For V3Ni2 (I4/mmm), we looked for the strain along [001] under uniaxial stress at which the mean nearest-neighbour distance was 2.4838 Å, give or take 0.0010 Å. We ran r2SCAN+rVV10 in the unnamed code at one setting after another. We restricted ourselves to -1, 0, +1 and +2 %, because no calculations could be carried out at any other setting.

The first run, at +2 %, gave 2.4803 Å. We had started at one end of the range, and the result there was already too low. Because no setting lay further out on that side, the search could only continue in the other direction. The next run used +1 % and returned 2.4870 Å. The results for +1 % and +2 % lay on either side of the target of 2.4838 Å, but each was outside the tolerance. Because +1 % and +2 % were adjacent settings, the search stopped here. The nearest result came from +1 %, at 2.4870 Å. Interpolating linearly, we found that the target would be met at about +1.5 %.